Which of 11 crystals that contain barium has a formation energy of −2.704 eV/atom within 0.100 eV/atom? The formation energy is calculated with LDA in SIESTA 5.4.2, one candidate at a time.

The table lists the mean nearest-neighbour distance of each candidate from previous calculations.

| candidate | structure | mean nearest-neighbour distance (Å) |
|---|---|---|
| BaAlS2F | P4/mmm | 2.3777 |
| Ba2Ca2Cu3HgO8 | P4/mmm | 2.0786 |
| BaSrZrHfO6 | Cm | 2.1657 |
| BaSrBrN | P2/m | 2.8119 |
| BaSb2O6 | P-31m | 2.0948 |
| BaSrH4 | P4/mmm | 2.5541 |
| BaCa3Zr4O12 | P-42m | 2.1508 |
| BaMg2P2 | P-3m1 | 2.7352 |
| BaSO3 | P2_1/m | 1.7823 |
| BaMg2As2 | P-3m1 | 2.8082 |
| Ba2NaBrO6 | Fm-3m | 2.0645 |

Since earlier results for crystals that contain barium show that a larger mean nearest-neighbour distance mostly goes with a higher formation energy, the choice follows this trend.

First, BaSb2O6 is calculated, giving −2.089 eV/atom.

Too high. The next candidate has a smaller mean nearest-neighbour distance: Ba2NaBrO6, at 2.0645 Å, gives −1.900 eV/atom.

The result for Ba2NaBrO6 moved away from the target, against the rule of thumb, so the mean nearest-neighbour distance is not all that counts. The search continues. A smaller mean nearest-neighbour distance should lower the result, so BaSO3 (1.7823 Å) is calculated next, giving −2.680 eV/atom.

This is the crystal sought, and the search ends.